This section finds the biaxial strain in the (001) plane that gives Nb4N3 (I4/mmm) a mean nearest-neighbour distance of 2.1679 Å. The tolerance is 0.0020 Å. SevenNet-0 calculations in SevenNet are used. Calculations can be done at 0, +1, +2 and +3 % only.

We start at 0 %. The result is 2.1935 Å.
The first run was at an end of the available range, and the result came out too high. This leaves settings on one side only. The next choice is +2 %, which gives 2.1690 Å.
At +2 %, the result of 2.1690 Å lies within tolerance of the target. The search ends here.